Among 9 crystals of space group Cm, we look for a maximum zone-centre phonon frequency without LO shift of 927.20 cm⁻¹, within 20.00 cm⁻¹, by computing one candidate at a time with PBE in VASP.

We list the volume per atom of all candidates, taken from earlier calculations, in the table below.

| candidate | volume per atom (Å³) |
|---|---|
| Al4GaAsP4 | 21.4 |
| Sc2HfGeO7 | 13.9 |
| Al4AsP3 | 21.5 |
| Ti2SnPb3O9 | 14.6 |
| Sb2Te2Se | 32.8 |
| Al2NiCu | 12.9 |
| In3SbAsP | 30.7 |
| Ge2BiSbTe5 | 33.1 |
| Mg2Zn2TeSe3 | 26.8 |

The choice of candidates follows a trend seen in earlier results for crystals of space group Cm. In these, a larger volume per atom usually comes with a lower maximum zone-centre phonon frequency without LO shift.

Our first calculation, for Ge2BiSbTe5, gives 161.01 cm⁻¹. The value falls short of the target. We therefore choose Sc2HfGeO7, whose volume per atom is smaller at 13.9 Å³, and obtain 931.45 cm⁻¹. The calculation for Sc2HfGeO7 gives 931.45 cm⁻¹ and thus meets the target.